The aim is to find the biaxial strain in the (0001) plane at which AlPO4 (P3_121) attains a band gap of 5.517 eV, to within 0.009 eV. Calculations with PBE in GPAW provide the answer. Only the settings -2, -1, 0, +1 and +2 % enter the calculations, so the answer must come from among them.

At 0 %, the first calculation yields 5.546 eV.

The first value is too high, but the way down is not yet clear. A run at -1 % gives 5.594 eV.

A straight line through the last two runs reaches the target at about +0.6 %. The nearest available setting is +1 %, and it gives 5.501 eV.

The neighbouring settings 0 % and +1 % give results on either side of 5.517 eV, but neither falls within the tolerance. The closer of the two is +1 %, with 5.501 eV. A straight line between the two results reaches the target at about +0.6 %.